**Tuning the mean nearest-neighbour distance of GaB2AsN2 (Cm) by biaxial strain in the (001) plane**

Which biaxial strain in the (001) plane gives GaB2AsN2 (Cm) a mean nearest-neighbour distance of 1.7083 Å within 0.0010 Å? Calculations with LDA in VASP answer this. Only -1.2, 0, +1.2 and +2.4 % can be used as settings for the runs.

The search begins at -1.2 %, with a result of 1.6994 Å. The search moves to 0 %, because the value is too low and stretching a crystal usually moves its atoms apart. The result there is 1.7078 Å. This is within the tolerance, so the search ends after two runs.